For TiTa5Al2C4 (P3m1), we search for the strain along [11-20] under uniaxial stress that yields a volume per atom of 12.64 Å³ within 0.01 Å³, running LDA calculations in VASP 6.6.1. Runs are available at -2.4, -1.6, -0.8 and 0 % and at no other settings.

We begin at -0.8 % and obtain 12.75 Å³. The search now has a value that is too high. Because stretching a crystal usually gives it more volume, it turns to -1.6 %, and this run produces 12.69 Å³.

The two most recent runs define a straight line that meets the target at about -2.27 %. The run at -2.4 %, the nearest available setting, gives 12.64 Å³. With this result inside the tolerance, the search concludes.